Question: at which biaxial strain in the (001) plane does the volume per atom of Si (diamond) reach 19.652 Å³, within 0.030 Å³? Calculations with spline MEAM in LAMMPS are used to answer it. Only the following settings can be checked: -2.4, -1.6, -0.8 and 0 %.

At −1.6 %, the starting point, the result is 19.722 Å³. Current result: too high. It is known that stretching a crystal usually gives it more volume. That points to −2.4 %, which gives 19.562 Å³. The search ends without a match. The target of 19.652 Å³ lies between the results for −2.4 % and −1.6 %, two neighbouring settings, but neither is within tolerance. The closest is −1.6 %, with 19.722 Å³. A straight line between the two results reaches the target at about −1.95 %.